### Controlling the density of Ni3IrSi4 (Pm) by biaxial strain in the (010) plane

Calculations with r2SCAN in VASP serve to find the biaxial strain in the (010) plane that brings the density of Ni3IrSi4 (Pm) to 7.886 g/cm³, to within 0.007 g/cm³. Calculations are available only at -1.5, -0.75, 0, +0.75 and +1.5 %, so the answer must be chosen from these settings.

At -0.75 %, the starting point, the result is 7.954 g/cm³.

It is known that stretching a crystal usually lowers its density. The present value is too high, so the search moves to 0 % and obtains 7.915 g/cm³.

A linear estimate places the target at about +0.56 %. At +0.75 %, the nearest available setting, the result is 7.889 g/cm³.

This meets the target of 7.886 g/cm³ within the tolerance, and no further runs are needed.